# Finding the pressure that gives MoTe4Br (P-1) a chosen mean nearest-neighbour distance

For MoTe4Br (P-1), I searched for the pressure that gives a mean nearest-neighbour distance of 2.7475 Å within 0.0010 Å, using calculations with PBE+D3(BJ) in VASP 6.6.1. I could only run the calculations at 0, 1, 2 and 4 GPa.

For a starting point I chose 1 GPa. This gave 2.7606 Å. The value so far was too high. Since pressure usually brings the atoms closer together, I moved to 4 GPa, which gave 2.7470 Å. Because this result is within the tolerance of the target, I did not need any further runs.